**Target net spin moment per atom within crystals that contain aluminium**

The question is which of 11 crystals that contain aluminium reaches a net spin moment per atom of 2.31 μB, within 0.02 μB. Candidates are calculated one after another using PBEsol in FLEUR MaX-R8.1. Each candidate and its density of states near the Fermi level, computed earlier:

```
candidate,structure,DOS within 0.2 eV of the Fermi level (states/eV per atom)
La2AlNiO6,P4/mmm,0.099
AlCoCu,Fmmm,0.571
AlCoCuRh,F-43m,1.030
Al3Co2Ir,P4/mmm,0.422
AlCoCuRu,P4mm,1.204
EuAlGe,P-6m2,1.299
AlCo2Pt,Pmmm,1.165
AlCo,R-3m,0.942
TiTaAl3Co,Amm2,0.732
MnAl2Ir,P4/mmm,0.516
AlFe2B2,Cmmm,0.507
```

For crystals that contain aluminium, earlier calculations found a larger net spin moment per atom mostly where the density of states near the Fermi level is higher. The next candidate is picked on that basis.

Starting with La2AlNiO6: 0.01 μB. Since the value is too low, EuAlGe is tried next for its higher density of states near the Fermi level of 1.299 states/eV per atom. It gives 2.32 μB. This is the crystal sought, and the search ends.